I now ask what share of P replaced by As brings the lattice parameter a of Mg3P2 (Pn-3m) to 5.98 Å, allowing a tolerance of 0.01 Å. To find out, I carried out a series of PBEsol calculations in VASP. The available data are limited to the settings 0, 25, 50, 75 and 100 %.

At 50 %, the starting point, the result is 6.07 Å. The result exceeds the target. To learn which way to proceed, I ran a second calculation at 75 %, with the result 6.12 Å. A linear estimate from the last two results places the target near 5 %. I therefore ran at 0 %, the closest setting available, which gives 5.98 Å. With this result inside the tolerance, no further runs are needed. The search took three runs.